### Looking through crystals that contain molybdenum for the Fermi velocity we are after

Here is the question. Which of these 10 crystals that contain molybdenum has a Fermi velocity of 5.521 ×10⁵ m/s, within 0.200 ×10⁵ m/s? We calculate the Fermi velocity one candidate at a time, with RPBE in PySCF. Before these calculations, the crystal structures had been relaxed. The method for that was PBEsol. One thing is known in advance: the mean atomic mass. This table gives it for each candidate.

```
candidate  structure  mean atomic mass (u)
TaWMo2          Cmm2                 139.2
ZrMoN2        P4/mmm                  53.8
TaNbMo2         Cmm2                 116.4
VMoN2         P4/mmm                  43.7
WMo             Cmmm                 139.9
GaMoAs          I4mm                  80.2
TaW2Mo          P2/m                 161.1
MoAs2         I4/mmm                  81.9
TiMoN2        P4/mmm                  43.0
RuMoN2        P4/mmm                  56.3
```

For crystals that contain molybdenum, a higher mean atomic mass mostly goes with a higher Fermi velocity. That is what earlier results show. So it guides which candidate we pick. First up is ZrMoN2, which gives 4.977 ×10⁵ m/s. The value is below the target. Next comes a crystal with a higher mean atomic mass: GaMoAs, at 80.2 u. Its result is 3.580 ×10⁵ m/s. The result for GaMoAs moved away from the target. That goes against the rule of thumb. So the mean atomic mass is not all that matters. We fell short. So we pick TaWMo2, which has a higher mean atomic mass of 139.2 u. The result is 7.090 ×10⁵ m/s. Fit a line through the two latest results. It suggests a mean atomic mass of roughly 112.8 u. Among the rest, TaNbMo2 is closest with 116.4 u. That gives 6.138 ×10⁵ m/s. That is too high. So we want a crystal whose mean atomic mass is lower. We take MoAs2, with a mean atomic mass of 81.9 u. It gives 5.607 ×10⁵ m/s. This meets 5.521 ×10⁵ m/s within the tolerance. So the search has found its crystal.